**Tuning the density of CdO (zinc blende) by biaxial strain in the (110) plane**

Which biaxial strain in the (110) plane gives CdO (zinc blende) a density of 6.354 g/cm³, within 0.010 g/cm³? Runs with PBE in Quantum ESPRESSO settle it. You can run the calculation at -2, -1, 0, +1 and +2 %, but at no other setting.

A first calculation at +1 % yields 6.203 g/cm³. So far the result is too low, and stretching a crystal usually lowers its density. The search therefore moves to 0 % and obtains 6.253 g/cm³.

The linear estimate from the last two runs is about −2.0 %, so the next run is at −2 %, the closest available setting: 6.354 g/cm³. That meets the target 6.354 g/cm³ within the tolerance. Search complete after three runs.

All runs described above appear below in the order in which they were carried out.

| strain (%) | density (g/cm³) |
|---|---|
| 1 | 6.203 |
| 0 | 6.253 |
| −2 | 6.354 |